The task is to find, among 9 niobium-doped crystals that contain nitrogen, one with a change in volume per atom of 1.575 %, give or take 0.050 %. Candidates are calculated one by one with SevenNet-0 in SevenNet 0.13.0. Earlier calculations already give the distance to the site's neighbours of each candidate, as the table below shows.

| candidate | crystal structure | defect | mean distance to neighbours (Å) |
|---|---|---|---|
| WN | P6_3/mmc | Nb-doped, cell of 32 atoms | 2.2482 |
| Zr2Hf3N5 | R-3m | Nb-doped, cell of 30 atoms | 2.3373 |
| MoN | P6_3/mmc | Nb-doped, cell of 32 atoms | 2.2108 |
| TaWMoN3 | R3 | Nb-doped, cell of 24 atoms | 2.2501 |
| Hf2Ti2C3N | R-3m | Nb-doped, cell of 32 atoms | 2.2349 |
| Zr2Hf2N3 | R3m | Nb-doped, cell of 28 atoms | 2.2586 |
| HfN | zinc blende | Nb-doped, cell of 32 atoms | 2.2479 |
| Zr2CN | R-3m | Nb-doped, cell of 28 atoms | 2.3123 |
| VWN2 | Imm2 | Nb-doped, cell of 32 atoms | 2.2105 |

Earlier results for niobium-doped crystals that contain nitrogen show that those with a larger distance to the site's neighbours mostly have a smaller change in volume per atom, which helps to guide the choice. Beginning with Nb-doped Zr2Hf3N5, we obtain a change in volume per atom of -0.567 %. That is too low, so the next candidate should have a smaller distance to the site's neighbours: Nb-doped MoN, with 2.2108 Å. It gives 0.374 %. Since the value is below the target, a crystal with a smaller distance to the site's neighbours comes next. Nb-doped VWN2, whose distance to the site's neighbours is 2.2105 Å, yields 1.575 %. That settles it: this is the crystal that meets the target of 1.575 %.